Which of 13 crystals that contain bismuth comes to a longitudinal speed of sound of 4.63 km/s, within 0.10 km/s, is found by calculating the candidates one after another with SevenNet-l3i5 in SevenNet 0.13.0. Earlier calculations already provide the volume per atom of each candidate, as listed below.

| candidate | volume per atom (Å³) |
|---|---|
| Al3BiAs2O12 (C2) | 15.166 |
| Na2Ca6BiSbO12 (R-3) | 13.938 |
| Ba2PbBiS6 (C2/m) | 27.995 |
| La2AlBiO6 (R-3) | 14.106 |
| SrBi2O6 (P-31m) | 16.732 |
| ScFeBi2O6 (R3) | 13.447 |
| In2Ni3Bi2 (C2/m) | 19.750 |
| ThBiSe (P4/nmm) | 28.667 |
| SnPbBi2O6 (R-3) | 16.946 |
| AlRuBi2O6 (R-3) | 11.879 |
| Al2Ga5BiO12 (R3) | 10.447 |
| CaSnBi2O6 (R-3) | 15.583 |
| Ba3Na3Bi2P (P-6) | 34.667 |

The choice of candidates is guided by what earlier results show for crystals that contain bismuth: a larger volume per atom usually comes with a lower longitudinal speed of sound.

1. First in line is SrBi2O6, with a result of 4.05 km/s.
2. The last result lies below the target, which calls for a smaller volume per atom. The candidate AlRuBi2O6, at 11.879 Å³, yields 4.54 km/s.

The target of 4.63 km/s has now been reached closely enough, and this crystal ends the search after two runs.